For Na5BrCl4 (R-3m), the volume per atom depends on biaxial strain in the (0001) plane. The aim is a value of 22.09 Å³, within 0.03 Å³. The calculations are done with PBEsol in VASP. The settings at which a calculation may be performed are restricted to -2.25, -1.5, -0.75 and 0 %.

The search begins at 0 %. There the value is 22.66 Å³. So far the result was too high. It is known that stretching a crystal usually gives it more volume. That pointed to -0.75 % as the next setting. The run gave 22.47 Å³. A linear estimate from the last two runs points to about -2.25 %. The run at -2.25 % is the nearest possible. Its value is 22.08 Å³. The target is met within the tolerance. That ends the search after three runs.